**Screening crystals that contain zinc for a particular band gap on the k-point mesh**

Calculations with PBE+U in VASP are used to identify which of 12 crystals that contain zinc reaches a band gap on the k-point mesh of 1.34 eV, within 0.09 eV. The candidates are treated one at a time. Zero stands for any gap under 0.1 eV. The candidates are listed below together with their mean atomic mass, which is known beforehand.

| candidate | structure | mean atomic mass (u) |
|---|---|---|
| Eu2Zn5In | Cmcm | 93 |
| CsZnCoF6 | Imma | 41 |
| KMnZn3F9 | P-6c2 | 33 |
| ZnCr3CdO8 | P6_3mc | 36 |
| MnZn2CrF10 | P2_1/c | 31 |
| ZnFe4CuO8 | R3m | 34 |
| K3Mn2ZnF9 | P4/mmm | 31 |
| VZn2SeO7 | P2_1 | 34 |
| MnZn3InO6 | Cm | 42 |
| EuZn3Cu2 | Pnma | 79 |
| Eu2Zn5Si3 | P4mm | 72 |
| ZnFe4NiO8 | Imm2 | 34 |

Previous results for crystals that contain zinc reveal that the mean atomic mass and the band gap on the k-point mesh tend to move in opposite directions, those with a higher mean atomic mass mostly having a smaller band gap on the k-point mesh. This helps to narrow the search.

Calculated first, EuZn3Cu2 has a band gap on the k-point mesh of 0.00 eV. Too low, then. Moving to a lower mean atomic mass leads to MnZn3InO6 (42 u), for which the calculation returns 0.47 eV. The result falls short of the target, and the search turns to a lower mean atomic mass. The choice is MnZn2CrF10, at 31 u, which yields 1.58 eV. A linear estimate from the last two results gives a mean atomic mass of about 33 u. KMnZn3F9 is nearest among those left. Its mean atomic mass is 33 u, and it gives 2.69 eV. With KMnZn3F9, the value moved in the wrong direction, a reminder that the mean atomic mass is only a rough guide. The search proceeds. With the value above the target, CsZnCoF6 is chosen for its higher mean atomic mass of 41 u. Its result is 1.37 eV. That matches the target of 1.34 eV, so this crystal is the one being looked for.